LaCo2Ge2 (I4/mmm): finding the biaxial strain in the (001) plane for a given density of states near the Fermi level

The task is to find the biaxial strain in the (001) plane at which LaCo2Ge2 (I4/mmm) has a density of states near the Fermi level of 0.83 states/eV per atom, within 0.01 states/eV per atom. The runs use PBE in GPAW. The calculations can be done at -2.25, -1.5, -0.75 and 0 % and at no other setting.

A first calculation at 0 % yields 0.90 states/eV per atom.
A value that is too high at an end setting leaves one direction open. The search takes that direction. -0.75 % gives 0.83 states/eV per atom.
The result is close enough to the target 0.83 states/eV per atom. No further run is needed.